# Biaxial strain in the (0001) plane as a route to a target strain normal to the plane in TiFeBi2O6 (R-3)

For TiFeBi2O6 (R-3), we seek the biaxial strain in the (0001) plane at which the strain normal to the plane comes to 2.423 % within 0.200 %, using r2SCAN calculations in VASP. Calculations are available only at -3, -1.5, +1.5 and +3 %, so the answer must be chosen from these settings.

The first run, at -1.5 %, gives 1.004 %. It is known that a crystal that is stretched in a plane usually gets thinner across it. The present value is too low, so the search moves to -3 % and obtains 2.286 %. This meets the target of 2.423 % within the tolerance, and no further runs are needed.